Calculations with PBEsol in VASP determine the biaxial strain in the (001) plane that brings the mean nearest-neighbour distance of CsF (rock salt) to 2.932 Å within 0.003 Å. Only the settings 0, +1.5, +3 and +4.5 % are available for runs.

At 0 %: 2.979 Å. With the value from the extreme setting too high, the search moves inward to +3 %, which gives 2.933 Å. The search is complete after two runs, as this result lies within tolerance.